Which of 13 crystals of space group I4/mmm has a maximum atomic spin moment of 2.8 μB, within a tolerance of 0.2 μB? To answer this, the maximum atomic spin moment of individual candidates is calculated in turn with PBE+U in VASP 6.6.1. Values of the volume per atom, obtained in earlier calculations, are available for all candidates and are given below.

| candidate | volume per atom (Å³) |
|---|---|
| Gd3Ag4Si6 | 19.47 |
| La2Cr3Cu2O10 | 11.49 |
| Ca2MgMn2O7 | 11.18 |
| Ba5Mn2BiO10 | 16.43 |
| Sr3Ni2O5F2 | 13.46 |
| Ba5Fe2SbO10 | 16.79 |
| Gd4Co4Ge7 | 17.35 |
| BaEu2Ir4Ge16 | 21.03 |
| Cs3Ni2F7 | 17.57 |
| GdAl8Tc4 | 16.35 |
| KNa2Ni2F7 | 13.37 |
| Mn2Pb3O7 | 13.15 |
| BaLa2Ni2O7 | 13.22 |

Earlier results for crystals of space group I4/mmm show that those with a larger volume per atom mostly also have a larger maximum atomic spin moment. This tendency guides the choice of candidates here.

The first candidate is Mn2Pb3O7, with a maximum atomic spin moment of 3.4 μB. To lower the result, a candidate with a smaller volume per atom is selected, namely La2Cr3Cu2O10 (11.49 Å³). It yields 2.8 μB. As this value is within the tolerance of the target, the search is concluded, and this crystal is the one sought.